Which of 12 crystals of space group Pmmm has a density of 12.1 g/cm³, within 0.4 g/cm³? Candidates are calculated one by one with EAM in LAMMPS 22 Jul 2025.

Mean atomic mass is already known for all candidates:

| candidate | mean atomic mass (u) |
|---|---|
| Co2NiPt | 92.91 |
| Ni5Pt | 81.42 |
| Ni3Au | 93.26 |
| FeCo3 | 58.16 |
| Al5Cu | 33.08 |
| Al7Cu | 31.55 |
| Fe2Ni4PdPt | 81.00 |
| FeCoNi2Pt4 | 126.56 |
| CoCu2Pt | 95.28 |
| FeCoPd2 | 81.90 |
| Fe2NiPt | 91.37 |
| Fe2CoAg | 69.62 |

Among crystals of space group Pmmm, earlier results link a higher mean atomic mass to a higher density in most cases. The search uses this to pick the next candidate.

Run 1, Fe2NiPt: 12.8 g/cm³. The result is above target, so Ni5Pt, with a lower mean atomic mass of 81.42 u, is next. It gives 12.0 g/cm³. The result is close enough to 12.1 g/cm³, so this crystal is the one. Search finished.